**Adjusting pressure to reach a target band gap in Ta2MoO8 (Cmm2)**

Calculations at the HSE06@PBE level in GPAW are used here to find at which pressure the band gap of Ta2MoO8 (Cmm2) equals 3.02 eV, within 0.01 eV. Relaxation of the structures had been done with r2SCAN before this step. We can run the calculations at 0, 5, 10 and 15 GPa, and at no other settings.

The first run, at 10 GPa, gives 3.08 eV. The result lies above the target. To find out which way to move, a second run is made at 0 GPa, giving 2.95 eV. A straight line through the last two runs reaches the target at about 5.4 GPa. The nearest available setting is 5 GPa, which gives 3.01 eV. Here the result falls within the tolerance around the target 3.02 eV, and the search ends.